### Pressure as a control on the lattice parameter a of CoIrGe (P6_3/mmc)

Which pressure gives CoIrGe (P6_3/mmc) a lattice parameter a of 3.982 Å, within 0.003 Å, is the question here, and calculations with PBEsol in VASP 6.6.1 settle it. Runs are available at 0, 3, 6 and 12 GPa and at no other settings.

The first run, at 0 GPa, gives 4.036 Å. The value so far is too high. Since pressure usually shortens the lattice parameters, the search moves to 6 GPa, which gives 4.008 Å. A straight line through the last two runs reaches the target at about 11.6 GPa. The nearest available setting is 12 GPa, and it gives 3.983 Å. This is within the tolerance of the target value, so the search ends.